This search asks which shear strain between [110] and [001] gives WSi2 (I4/mmm) a maximum zone-centre phonon frequency without LO shift of 471 cm⁻¹, to within 1 cm⁻¹. Each step is a HISS calculation in the unnamed code. We can compute the crystal only at 0, +1.5, +3 and +4.5 %.

Starting at 0 %, we get 462 cm⁻¹.

The search starts at an extreme setting, and the value there is too low. That leaves only one direction to go. Setting +1.5 % comes next and yields 463 cm⁻¹.

The direction is right, the distance not yet. At +4.5 %, the value is 471 cm⁻¹.

That is within the tolerance, so the search stops here.